Which of these 11 crystals that contain iodine has an effective electron mass of 0.40 mₑ, within 0.01 mₑ? We find out by calculating one candidate after another with r2SCAN in VASP.

Known minimum direct gaps of the candidates, from earlier calculations:

```
candidate,minimum direct gap (eV)
Sr4IBr7 (Cm),4.671
KI (CsCl type),4.405
TlGeI3 (cubic perovskite),0.344
Sr2I2O (Cmmm),3.316
CsKICl (R3m),4.360
RbI (CsCl type),4.378
Ag5I4F (I4/mmm),1.399
CsPbIBr2 (P4/mmm),1.795
NaI (rock salt),4.487
CsPbI3 (Pnma),2.921
Rb2Au2I5Cl (Cm),0.793
```

The choice is guided by earlier results for crystals that contain iodine, in which a larger minimum direct gap mostly meant a larger effective electron mass. The first crystal calculated is Rb2Au2I5Cl. Result: 0.25 mₑ. The value falls short. A larger minimum direct gap should help, so CsPbIBr2, at 1.795 eV. It gives 0.19 mₑ. The rule of thumb fails for CsPbIBr2: its result moves away from the target. The minimum direct gap is not the whole story, and we keep going. Since that is too low, we pick a crystal with a larger minimum direct gap, namely CsKICl at 4.360 eV. It gives 0.40 mₑ. This is the crystal that was sought, with a value matching 0.40 mₑ.